The transverse speed of sound of crystals that contain nickel: locating a chosen value

Among 12 crystals that contain nickel, the aim is to find one with a transverse speed of sound of 2.19 km/s, within 0.03 km/s, by calculating the transverse speed of sound with SevenNet-0 in SevenNet for one candidate after another.

Each candidate's mean atomic mass is known beforehand and appears in the table below.

```
candidate,structure,mean atomic mass (u)
In2Ni3Ag,I4mm,85.6
Fe2Co2Ni3Pt,Pmm2,75.1
Nb3Ni,Pm-3n,84.4
NiPt3Si4,P2_1/m,94.5
ScNiSb,half-Heusler,75.1
NiPtRu2Si4,Pm,71.0
CoNiAsP,P-3m1,55.9
NiCu3Pt2,Cm,106.6
YFeNiPt3,P-6m2,131.4
Co3Ni3Ru2,P4mm,69.4
CoNiCu,P3m1,60.4
TiNiSb,half-Heusler,76.1
```

Among crystals that contain nickel, a higher mean atomic mass has mostly gone with a lower transverse speed of sound in earlier results, and this guides the search. The search starts with NiPt3Si4, which gives 1.73 km/s. Too low a result calls for a lower mean atomic mass, and Co3Ni3Ru2, with 69.4 u, gives 2.49 km/s. Linear estimation from the last two results suggests a mean atomic mass of about 79.3 u. Nearest among those left is TiNiSb, with 76.1 u, which gives 2.47 km/s. That is too high, so a crystal with a higher mean atomic mass comes next: In2Ni3Ag, whose mean atomic mass is 85.6 u. It gives 1.52 km/s. With the result below the target, Nb3Ni is chosen for its lower mean atomic mass of 84.4 u. It gives 2.20 km/s. Since this is within the tolerance of the target value, this crystal is the one that was looked for, found after five runs.